# Finding the share of P replaced by N at which Al3Ga2InP6 (Cm) reaches a wanted lattice parameter b

This search targets a lattice parameter b of 3.8320 Å (within 0.0300 Å) for Al3Ga2InP6 (Cm), varying the share of P replaced by N. All runs use PET-MAD-S 1.6 in UPET 0.3.1. Runs can be performed at 0, 16.7, 66.7, 83.3 and 100 %, but not at any intermediate setting.

We start at 0 %, which gives 3.9147 Å. Starting from an extreme setting, the first result came out too high. This leaves the settings on one side only, and the next run, with 16.7 %, yields 3.7769 Å. The target of 3.8320 Å lies between the results for 0 % and 16.7 %, which are neighbouring settings, but neither is within the tolerance. The closest is 16.7 %, with 3.7769 Å. A straight line between the two results reaches the target at about 10 %.